Finding the pressure that gives Fe2SeS (P-6m2) a chosen Fermi velocity

The Fermi velocity of Fe2SeS (P-6m2) is to be brought to 2.686 ×10⁵ m/s, within 0.010 ×10⁵ m/s, by varying the pressure. Each run is an LDA calculation in the unnamed plane-wave code. Only the settings 0, 2, 4 and 6 GPa are available for runs.

The search starts at 2 GPa, which gives 2.749 ×10⁵ m/s. This is too high, and one run does not show which way to go. A second run at 4 GPa gives 2.814 ×10⁵ m/s. Drawing a straight line through the last two results puts the target near 0.1 GPa. The run at 0 GPa, the nearest setting, gives 2.681 ×10⁵ m/s. The result is close enough to 2.686 ×10⁵ m/s, and the search is complete after three runs.